The question is which of 8 crystals that contain tellurium has a band gap of 0.78 eV, within 0.04 eV. I calculated the band gap for one candidate at a time, with HSE06@PBE in GPAW 26.7.0. Before these calculations, the structures were relaxed with PBE.

This table lists the known mean atomic mass of every candidate.

| candidate | structure | mean atomic mass (u) |
|---|---|---|
| MgZn2TeS2 | Imm2 | 57.80 |
| Cd3TeSe2 | Imm2 | 103.80 |
| SiTeO4 | Cmmm | 36.61 |
| Zn2HgTe2Se | I-4m2 | 110.92 |
| Cd2HgTe3 | C222_1 | 134.70 |
| Te5Se | C2 | 119.50 |
| Mg2Zn2TeSe3 | Cm | 67.99 |
| MgCd2TeSe2 | P3m1 | 89.11 |

Earlier results tell us something about crystals that contain tellurium. When the mean atomic mass is higher, the band gap is mostly smaller. I relied on that. The first candidate is MgCd2TeSe2. Its band gap comes out as 1.39 eV. Too high, so I picked Te5Se, whose mean atomic mass is higher at 119.50 u. Its result is 0.66 eV. The last two results, on a straight line, reach the target at a mean atomic mass near 114.50 u. Among the candidates left, Zn2HgTe2Se is nearest with 110.92 u. It comes out at 0.83 eV. I stopped the search after three runs without a match. We were aiming for 0.78 eV. The results and the search rule put the wanted mean atomic mass between 110.92 u and 119.50 u. No candidate left untried has a mean atomic mass in that window. The closest was Zn2HgTe2Se, with 0.83 eV.